The task is to find which of 16 crystals that contain lithium has a formation energy of -2.669 eV/atom, within 0.100 eV/atom. The formation energy is calculated for one candidate at a time, with PBEsol in VASP.

For reference, the table lists the mean nearest-neighbour distance of each candidate, taken from earlier calculations.

```
candidate      structure  mean nearest-neighbour distance (Å)
LiLa3Ag4           Im-3m                                 3.17
Li2Ta2SiGeO10         C2                                 1.79
Li2MnAlO4         Pmn2_1                                 1.83
NaLi5As2            P3m1                                 2.59
LiZr2BiO6           C2/m                                 2.00
LiLaSO            P4/nmm                                 2.39
BaSrLi2F6         P4/mmm                                 2.09
Li3Fe3PdO8          R-3m                                 2.03
Li2TaCo3O8          R-3m                                 1.91
Li2Nb2S3O3            R3                                 2.11
LiNbO3               R3c                                 1.92
LiLaCu4Ge4          P4mm                                 2.53
Li2TlCd            F-43m                                 2.92
Li2MnCoO4          I-4m2                                 1.92
LiAlPtSn           F-43m                                 2.75
Li3TlSe2            Cmme                                 2.50
```

Since earlier results for crystals that contain lithium show that a larger mean nearest-neighbour distance mostly comes with a higher formation energy, we choose the next candidate with this in mind.

We start with LiLa3Ag4 and obtain a formation energy of -0.153 eV/atom.

Since the result is above the target, we turn to a crystal with a smaller mean nearest-neighbour distance, namely Li2Nb2S3O3 (2.11 Å). It gives -1.681 eV/atom.

That is too high, so the next candidate should have a smaller mean nearest-neighbour distance: Li2Ta2SiGeO10, with 1.79 Å, which gives -2.612 eV/atom.

This is the crystal we were looking for, so the search ends here after three runs.